We look for the biaxial strain in the (100) plane that brings the volume per atom of Zn2TeSe (P-4m2) to 25.574 Å³, allowing a deviation of 0.030 Å³. Each run uses Stillinger-Weber in LAMMPS. Keep in mind that the crystal can be computed at -1, -0.5, 0, +0.5 and +1 % only.

The search begins with a run at +1 %, which gives 25.950 Å³.

It is known that stretching a crystal usually gives it more volume. Since the value so far is too high, this points the search toward +0.5 %, and that setting gives 25.796 Å³.

A linear estimate based on the last two runs gives about -0.22 %. Running at the nearest setting, 0 %, yields 25.641 Å³.

The last step went the right way but not far enough, so the next run is at -0.5 %, further on. It gives 25.493 Å³.

Since -0.5 % and 0 % are neighbouring settings whose results enclose the target of 25.574 Å³, and neither result falls within the tolerance, no available setting meets the target. We report 0 %, which comes closest with 25.641 Å³. A straight line between the two results puts the target at about -0.23 %.